Adjustment of the volume per atom of FeCoPd (P3m1) through the strain along [0001] under uniaxial stress

The strain along [0001] under uniaxial stress at which the volume per atom of FeCoPd (P3m1) reaches 12.68 Å³, within 0.01 Å³, is determined from calculations with EAM in LAMMPS 22 Jul 2025. The set of settings for which runs are possible is limited to -2, -1, 0, +1 and +2 %.

Starting at 0 %, the calculation yields 12.70 Å³. It is known that stretching a crystal usually gives it more volume. With the value so far too high, -2 % was therefore calculated next, giving 12.58 Å³.

With the target between the values obtained at -2 % and 0 %, the next run is placed at -1 % and gives 12.64 Å³. Neither -1 % nor 0 % gives a result within the tolerance of the target, although these neighbouring settings bracket 12.68 Å³. The closest result is that of 0 %, 12.70 Å³. By linear interpolation, the target would be reached at about -0.3 %.